Using r2SCAN in VASP 6.6.1, we look for the pressure at which TiTaRu2 (P4/mmm) reaches a mean nearest-neighbour distance of 2.6673 Å, allowing a deviation of 0.0010 Å. We cannot choose the setting freely, because runs are possible only at 0, 2, 4 and 8 GPa.

The first run, at 0 GPa, gives 2.6825 Å. As pressure usually brings the atoms closer together, and the present value is too high, the search moves towards 2 GPa. With this setting we obtain 2.6750 Å. Drawing a straight line through the last two results, we expect the target near 4.1 GPa. We run the closest available setting, 4 GPa, and obtain 2.6676 Å. The result therefore meets the target of 2.6673 Å within the tolerance, and we end the search.